At what strain along [11-20] under uniaxial stress is the volume per atom of Ge (P6_3/mmc) equal to 21.957 Å³, within 0.010 Å³? LDA calculations in CP2K give the answer. Runs are possible only at the following settings: -1, -0.5, 0, +0.5 and +1 %.

At 0 % the result is 21.819 Å³. The current value is too low. It is known that stretching a crystal usually gives it more volume. This points to +0.5 %, and the run there gives 21.890 Å³. A linear estimate from the last two runs puts the target near +0.97 %. The closest setting, +1 %, gives 21.961 Å³. This meets the target of 21.957 Å³ within the tolerance, and the search ends after three runs.